**Dependence of the mean nearest-neighbour distance of AlGa7As5P3 (Pm) on the biaxial strain in the (001) plane**

At what biaxial strain in the (001) plane does the mean nearest-neighbour distance of AlGa7As5P3 (Pm) come to 2.366 Å, within 0.002 Å? To find out, calculations were run with PBEsol in VASP 6.6.1. Calculations are available only at the settings -2, -1, 0, +1 and +2 %.

Starting at +2 %, the calculation produces 2.408 Å. It is established that stretching a crystal usually moves its atoms apart. Since the value so far is too high, the search moved to 0 %, where the calculation gave 2.392 Å. The value moved toward the target without reaching it. Continuing in the same direction, a run at −1 % gives 2.380 Å. A straight line through the last two runs reaches the target at about −2.2 %. The nearest available setting is −2 %, which gives 2.366 Å. Since this value is within the tolerance of the target value, no further runs are needed.